### Matching a target maximum zone-centre phonon frequency without LO shift within a set of crystals of four elements

We search 8 crystals of four elements for a maximum zone-centre phonon frequency without LO shift of 315.75 cm⁻¹, within 20.00 cm⁻¹, and calculate the maximum zone-centre phonon frequency without LO shift for one candidate at a time with r2SCAN in the unnamed plane-wave code. Earlier calculations give the bulk modulus of each candidate, as listed below.

| candidate | structure | bulk modulus (GPa) |
|---|---|---|
| MgZr4ZnO10 | Amm2 | 157.46 |
| MgCdSeS | Pmm2 | 54.88 |
| Li2ScInO4 | I-4m2 | 113.92 |
| ScAl2In3N6 | P31m | 161.86 |
| Zn2Cd2SeS3 | P3m1 | 63.22 |
| Y2Sc5GaN8 | P4/mmm | 196.91 |
| AlGa2In3As6 | P3m1 | 63.74 |
| LaTaSi2O8 | I-4m2 | 198.01 |

For crystals of four elements, earlier results link a higher bulk modulus to a higher maximum zone-centre phonon frequency without LO shift in most cases, and this guides the choice.

The first candidate is AlGa2In3As6, and its maximum zone-centre phonon frequency without LO shift is 359.99 cm⁻¹. To bring the result down, we look for a crystal with a lower bulk modulus. MgCdSeS, at 54.88 GPa, gives 330.84 cm⁻¹. The result falls within the tolerance, so this is the crystal the search is after.